**Films that contain yttrium: locating a target band gap**

Given 10 films that contain yttrium, we look for one whose band gap equals 3.1 eV within 0.1 eV, calculating candidates one by one with PBEsol in VASP.

From earlier calculations, the candidates have the following mean nearest-neighbour distance:

| candidate | crystal structure | film | mean nearest-neighbour distance (Å) |
|---|---|---|---|
| YScAl2N4(11-20) | R-3m | 7.8 Å | 2.03 |
| YRh2Si2(100) | I4/mmm | 4.0 Å | 2.43 |
| YBi(001) | rock salt | 9.4 Å | 3.06 |
| YScInN3(110) | I4mm | 9.4 Å | 2.24 |
| YNbO4(100) | P2_1 | 5.1 Å | 1.97 |
| Y2Al3Ga5N10(110) | – | 10 Å, Y at the surface | 2.04 |
| Y2Pd2Pb(100) | P4/mbm | 3.9 Å | 2.80 |
| YSb(110) | rock salt | 10.8 Å | 3.02 |
| YVO4(110) | I4_1/amd | 5.0 Å | 1.80 |
| YTiGe(100) | P4/nmm | 6.0 Å | 2.73 |

In earlier results for films that contain yttrium, crystals with a larger mean nearest-neighbour distance mostly have a smaller band gap. This rule, which applies to films that contain yttrium, directs the search.

Start with YScAl2N4(11-20). The result is 0.7 eV. This is too low, so a crystal with a smaller mean nearest-neighbour distance is tried next: YVO4(110), whose mean nearest-neighbour distance is 1.80 Å. It gives 3.1 eV. Since this agrees with the target 3.1 eV, the crystal sought has been found.